The task is to find the pressure at which SiO2 (P3_221) has a minimum direct gap of 6.28 eV, within 0.03 eV, using PBE+D3(BJ) in GPAW. All structures come from an earlier relaxation with PBE. Calculations are available only at the following settings: 0, 5, 10 and 20 GPa.

A first run is made at 10 GPa. It gives 6.43 eV. Since the value is too high and its trend unknown, a second run is made at 5 GPa. It yields 6.27 eV. The target of 6.28 eV is thus met within the tolerance, and the search stops here. Exactly 6.28 eV would follow at about 5.31 GPa, by interpolation between the runs.